Adjustment of strain along [11-20] under uniaxial stress to reach a chosen uniaxial stress for SiC (P6_3mc)

Calculations with Tersoff in LAMMPS 22 Jul 2025 serve to establish the strain along [11-20] under uniaxial stress at which SiC (P6_3mc) attains a uniaxial stress of −5.0 GPa, within 0.9 GPa. The available runs are restricted to the settings -2, -1, +1 and +2 %.

A first calculation at +2 % gives 8.9 GPa.
The last value was too high. Because more stretching needs more tensile stress, the search continued at −1 %, where the value is −4.5 GPa.
This lies within the tolerance, and the search is complete after two runs.